At which biaxial strain in the (10-10) plane does the mean nearest-neighbour distance of Hg6Te3SeS2 (P31m) come to 2.6151 Å, within 0.0020 Å? Calculations with Stillinger-Weber in LAMMPS are used to answer this. Calculations are available only at the following settings: -2.25, -1.5, -0.75 and 0 %.

A first calculation at 0 % gives 2.6195 Å.

It is known that stretching a crystal usually moves its atoms apart. As the value was too high, the search moved to -0.75 %, and the result was 2.6115 Å. Neither -0.75 % nor 0 % gives a result within the tolerance of the target value, although the target of 2.6151 Å lies between their results and no setting lies between them. The best available result is 2.6115 Å, at -0.75 %. By linear interpolation, the target would be reached near -0.41 %.